**A target band gap and where to find it among crystals that contain sodium**

We want a crystal with a band gap of 6.436 eV, give or take 0.200 eV, from a set of 14 crystals that contain sodium. Each candidate gets its own G0W0@PBE calculation in VASP 6.6.1. Before the calculations, each structure was relaxed with PBEsol.

The table below gives the mean atomic mass of each candidate, which is known beforehand.

```
candidate                  mean atomic mass (u)
Na2HCl (R-3m)                             20.61
NaLaSO (P4/nmm)                           52.49
Na2LiSb (P6_3mc)                          43.67
NaIF2 (R-3m)                              46.97
Na2CuBr3 (P-3m1)                          58.21
NaTaO3 (P4/mbm)                           50.39
NaMgAs (P4/nmm)                           40.74
NaMgF3 (cubic perovskite)                 20.86
NaZnAs (P4/nmm)                           54.43
NaClF2 (R-3m)                             24.11
Na2SbPN4 (I-4)                            31.84
KNa2AgO2 (I4mm)                           37.49
Na3LiS4 (P-3m1)                           25.52
NaBrF2 (R-3m)                             35.22
```

In earlier results for crystals that contain sodium, the band gap was mostly smaller where the mean atomic mass was higher. This helps decide which candidate to try.

Candidate one is NaIF2, which gives 5.588 eV.

The last result sits below the target. Next comes Na2LiSb, with its lower mean atomic mass of 43.67 u, and it gives 1.368 eV.

Against the rule of thumb, Na2LiSb ends up further from the target. The mean atomic mass is not the only thing that matters here. Since the result is too low, we turn to Na2HCl, which has a lower mean atomic mass (20.61 u). It gives 6.520 eV.

This crystal meets the target, and we stop.